## Finding a crystal with a set degree of spin polarisation near the Fermi level among crystals of four elements

Which of 10 crystals of four elements has a degree of spin polarisation near the Fermi level of 97.78 %, within 4.00 %? The search answers this by calculating one candidate at a time with r2SCAN+rVV10 in the unnamed code. The crystal structures had been relaxed with PBE before these calculations. The candidates and their known mean atomic mass are listed below.

| candidate | mean atomic mass (u) |
|---|---|
| VMnB2S6 (R-3) | 32.0 |
| SrZrFe2O6 (P4/mmm) | 38.7 |
| BaSrRu2O6 (I-42m) | 52.3 |
| MnBiSO2 (P4mm) | 65.6 |
| InCoAgSb (Pmn2_1) | 100.8 |
| FeSnBi2O6 (Cm) | 68.9 |
| CuAuPtRu (Pmm2) | 139.2 |
| LuMnCoSi2 (I-4m2) | 69.0 |
| LaYFe2O6 (P4/mmm) | 43.5 |
| SrRu2PbO6 (I-42m) | 59.3 |

The choice of candidates is guided by earlier results. For crystals of four elements, those with a higher mean atomic mass mostly have a lower degree of spin polarisation near the Fermi level. Candidate 1 is BaSrRu2O6, with a degree of spin polarisation near the Fermi level of 76.17 %. Too low a value calls for a lower mean atomic mass. The next candidate is SrZrFe2O6, at 38.7 u. The result is 57.84 %. The result for SrZrFe2O6 moved away from the target, against the rule of thumb. So the mean atomic mass is not all that counts. The search goes on. To bring the value up toward the target, we take VMnB2S6, with a lower mean atomic mass of 32.0 u. Its result is 99.91 %. The tolerance is met. The search ends after three runs.